Pressure of Os (Pm-3m) as a function of volume per atom

The target is a pressure of 3.9 GPa for Os (Pm-3m), within 4.0 GPa. To find the volume per atom that gives it, runs with BLYP in the unnamed code were made. Calculations can only be run at 16.126, 16.827, 18.229, 18.931 and 19.632 Å³.

The search begins at 16.126 Å³, which gives 24.3 GPa. It is known that a smaller volume means a higher pressure. As the current value is too high, the next setting is 18.229 Å³, and it gives −8.0 GPa. The last two runs, joined by a straight line, point to about 17.45 Å³. Taking the nearest setting, 16.827 Å³, gives 11.0 GPa. Although 3.9 GPa lies between the results for 16.827 Å³ and 18.229 Å³, two neighbouring settings, neither is within the tolerance, and the search stops without a match. The nearer is 16.827 Å³, giving 11.0 GPa. Linear interpolation between them reaches the target at about 17.35 Å³.